Adjusting the share of Rh replaced by Cu to set the mean nearest-neighbour distance of Rh (fcc)

We determine, through calculations with PBEsol in VASP 6.6.1, the share of Rh replaced by Cu at which the mean nearest-neighbour distance of Rh (fcc) equals 2.604 Å within 0.007 Å. Because the runs could be performed only at 0, 25, 50, 75 and 100 %, the search for the wanted value is restricted to these settings.

A first calculation at 100 % gives 2.523 Å. With the first run at a limit of the range and its value too low, the search could move in one direction only. It turned next to 75 %, and the result was 2.570 Å. Drawing a straight line through the last two results places the target near 57 %. The run at 50 %, the nearest possible setting, gives 2.605 Å. The result falls within the tolerance, which ends the search after three runs.